The task is to find, among 11 crystals that contain tellurium, a crystal whose transverse speed of sound is 1.152 km/s, to within 0.030 km/s. Each candidate is calculated in turn with PBE+D3 in CP2K. The following table lists the candidates together with their mean atomic mass, which is already known.

| candidate | structure | mean atomic mass (u) |
|---|---|---|
| CdTe | wurtzite | 120 |
| Hg3TeSeS | P3m1 | 140 |
| Cd3TeSeS | P3m1 | 96 |
| LiSbTe2 | R-3m | 96 |
| CdTe | zinc blende | 120 |
| GaAgTe2 | I-42d | 108 |
| TeSO6 | R-3 | 32 |
| Cd3HgTe4 | P-43m | 131 |
| HgTe | wurtzite | 164 |
| Cd5Hg2TeS6 | R3m | 92 |
| ZnHg2Te3 | I-4m2 | 142 |

In earlier results for crystals that contain tellurium, the mean atomic mass and the transverse speed of sound have mostly moved in opposite directions, so that a higher mean atomic mass usually means a lower transverse speed of sound. We follow this pattern when choosing the next candidate.

For the first candidate, LiSbTe2, the transverse speed of sound is 2.023 km/s. Too high. Cd3HgTe4, with a higher mean atomic mass of 131 u, comes next. It yields 1.411 km/s. Joining the last two results with a straight line points to a mean atomic mass near 146 u. The closest remaining candidate is ZnHg2Te3, at 142 u, which yields 1.428 km/s. The rule of thumb does not hold for ZnHg2Te3, whose result lies further from the target. Clearly more than the mean atomic mass counts here, and we continue. Since the value is too high, the search moves to a higher mean atomic mass and takes HgTe (164 u), which yields 1.182 km/s. With this result the search ends: this crystal is the one that was looked for.